# Biaxial strain in the (001) plane needed for a chosen density in WMo (Cmmm)

This search uses EAM in LAMMPS to find out at which biaxial strain in the (001) plane the density of WMo (Cmmm) comes to 15.3 g/cm³, within 0.1 g/cm³. The available settings are limited to -3.6, -2.4, -1.2 and 0 %.

The first run, at 0 %, gives 14.7 g/cm³. The value so far is too low. Since stretching a crystal usually lowers its density, the next run uses -2.4 %, which gives 15.1 g/cm³. The last two runs, joined by a straight line, suggest about -3.6 %. At -3.6 %, the nearest setting on offer, the result is 15.3 g/cm³. That falls within tolerance, which finishes the search in three runs.